The question here is at which strain along [0001] under uniaxial stress the band gap of ZnCdSeS (P3m1) reaches 0.510 eV, within 0.010 eV. We'll answer it with PBEsol calculations in VASP 6.6.1. The runs are limited to 0, +1.2, +2.4 and +3.6 %, with nothing in between.

Our first run is at 0 %, and it comes out at 0.575 eV.

Here the first run already used the outermost setting and landed too high. With only one side left to try, we take +1.2 %, and the result is 0.509 eV.

That lands inside the tolerance around the target of 0.510 eV, so we stop.